**Finding the strain along [100] under uniaxial stress that gives MoO3 (Cmcm) the transverse strain I want**

The aim is to locate the strain along [100] under uniaxial stress for which the transverse strain of MoO3 (Cmcm) comes to 0.499 % within 0.040 %, using r2SCAN+rVV10 in VASP 6.6.1. Keep in mind that the available settings are limited to -2, -1, +1 and +2 %.

Starting at +2 %, the calculation yields -0.269 %. The value so far is too low, and since a crystal that is stretched in one direction usually shrinks across it, the next setting to try is -1 %, which gives 0.204 %.

From a straight line through the last two runs, the target should be met at around -2.9 %. The closest setting is -2 %, and it gives 0.476 %. This is close enough to the target of 0.499 %, and the search ends after three runs.